The aim was to find, among 13 crystals of space group P4_2/mnm, a crystal with a density of 11.160 g/cm³ within 0.300 g/cm³. Calculations used PET-OMat-S in UPET, one candidate after another. For each candidate, the table gives the known mean atomic mass.

```json
[
  {"candidate": "TiNi4As2", "mean atomic mass (u)": 61.8},
  {"candidate": "Fe2TeS6", "mean atomic mass (u)": 48.0},
  {"candidate": "ZnS", "mean atomic mass (u)": 48.7},
  {"candidate": "Tl3Fe", "mean atomic mass (u)": 167.2},
  {"candidate": "Ta", "mean atomic mass (u)": 180.9},
  {"candidate": "BeO", "mean atomic mass (u)": 12.5},
  {"candidate": "FeF2", "mean atomic mass (u)": 31.3},
  {"candidate": "Ga3Fe", "mean atomic mass (u)": 66.3},
  {"candidate": "In3Fe", "mean atomic mass (u)": 100.1},
  {"candidate": "Ta2ZnO6", "mean atomic mass (u)": 58.1},
  {"candidate": "Ga3Re", "mean atomic mass (u)": 98.8},
  {"candidate": "HfO2", "mean atomic mass (u)": 70.2},
  {"candidate": "Ta2FeO6", "mean atomic mass (u)": 57.1}
]
```

We guided the choice by a trend seen in earlier results for crystals of space group P4_2/mnm. Those with a higher mean atomic mass mostly show a higher density. In3Fe was calculated first. It gives 7.826 g/cm³. The result falls short of the target. Tl3Fe, with its higher mean atomic mass of 167.2 u, gives 11.206 g/cm³. This crystal meets the target of 11.160 g/cm³, and the search ends.